For Si3GeSnC3 (Pmm2), the lattice parameter c depends on share of Si replaced by Pb. The aim is a value of 5.332 Å, within 0.030 Å. The calculations are done with PBEsol in VASP. The settings at which a calculation may be performed are restricted to 0, 33.3, 66.7 and 100 %.

The search begins at 0 %. There the value is 4.920 Å.
An end setting was tried first, and the value was too low. The remaining settings all lie on one side of it. Next comes 66.7 %, which gives 5.343 Å.
The target is met within the tolerance. That ends the search after two runs.